# Strain along [11-20] under uniaxial stress needed for a given band gap in HfSe2 (CdI2 type)

Calculations with CAM-B3LYP, run in VASP, were used to find the strain along [11-20] under uniaxial stress that brings the band gap of HfSe2 (CdI2 type) to 3.530 eV, allowing a deviation of 0.010 eV. The geometries are taken from an earlier relaxation carried out with r2SCAN+D3(BJ). For this question the available runs cover -1.5, -1, -0.5 and 0 % only.

Starting at 0 %, the calculation gives 3.719 eV. Too high at the extreme setting, so the next run moves inward. At −0.5 % the result is 3.655 eV.

A linear estimate from the last two results puts the target near −1.48 %, so the next run is at −1.5 %, the closest setting available, and gives 3.525 eV. With this the result falls inside the tolerance, so no further runs are needed.